**Picking from sheets that contain nitrogen by electron affinity**

12 sheets that contain nitrogen. Looking for an electron affinity of 4.79 eV (within 0.10 eV). One calculation per candidate, PBE in GPAW.

Earlier calculations give the band gap of each candidate. They are listed below.

| candidate | band gap (eV) |
|---|---|
| ZrHfBr2N2 | 1.798 |
| Al3BN4 | 2.960 |
| GeSnBrN | 0.852 |
| Ge2IN | 0.847 |
| CoC2S2N2 | 0.000 |
| B4P3N | 1.511 |
| TiBrN | 0.615 |
| AlBN2 | 3.361 |
| Sn2BrN | 0.679 |
| ZrHfI2N2 | 0.858 |
| AlB3N4 | 4.084 |
| ZrBrN | 1.810 |

For sheets that contain nitrogen, a larger band gap mostly goes with a smaller electron affinity. That is from earlier results. We use it to pick the next candidate.

Run 1 is ZrHfBr2N2. Its electron affinity comes out at 4.51 eV.

Too low a result points to a smaller band gap, and ZrHfI2N2, at 0.858 eV, is calculated next, yielding 4.27 eV.

Result for ZrHfI2N2 went the wrong way. Band gap alone does not decide it. Continuing. Under target, so smaller band gap next. Candidate Sn2BrN, band gap 0.679 eV. Result: 4.74 eV.

So this crystal meets the target of 4.79 eV. Search finished after three runs.